This search looked for the biaxial strain in the (0001) plane that brought the mean nearest-neighbour distance of YAlN2 (P3m1) to 2.002 Å, within 0.001 Å, using PET-OMat-S calculations in UPET. The settings open to the runs were limited to -2, -1, 0, +1 and +2 %.

The first calculation was done at 0 % and gave 1.994 Å. At this point the result was too low. It is known that stretching a crystal usually moves its atoms apart, so the search moved to +1 %. This gave 1.998 Å. A linear estimate from the last two runs put the target at about +2.0 %, so the next run was at +2 %, the closest setting available. It gave 2.002 Å. This met the target within the tolerance. In all, three runs were made.

All runs described above are listed below in the order in which they were carried out.

```
strain (%)  mean nearest-neighbour distance (Å)
0                                         1.994
1                                         1.998
2                                         2.002
```